Setting the band gap of Rb3Na2Br5 (I4/mmm) by pressure

I ran PBE in VASP 6.6.1 to find the pressure at which Rb3Na2Br5 (I4/mmm) reaches a band gap of 4.049 eV. The tolerance was 0.030 eV. Any run would have to use one of 0, 2, 4, 6 and 8 GPa.

I started at 0 GPa. That gives 3.802 eV. My first run sat at the very end of the available settings. Its value came out too low. So the search can only move in one direction. I ran 2 GPa next. The result is 4.048 eV. That result meets the target within the tolerance. No further runs are needed.